The aim here is to find the pressure at which the volume per atom of TiWO4 (Cmmm) reaches 10.63 Å³ within 0.02 Å³, using r2SCAN calculations in the unnamed code. Runs are available at 0, 2, 4, 6 and 8 GPa and at no other settings, which means the setting in question can only be one of these.

The initial run is made at 0 GPa and gives 10.79 Å³. It is known that pressure lowers the volume per atom. With the current value too high, this pointed the search toward 4 GPa, and the run there gave 10.63 Å³. This satisfies the tolerance, and the search is complete.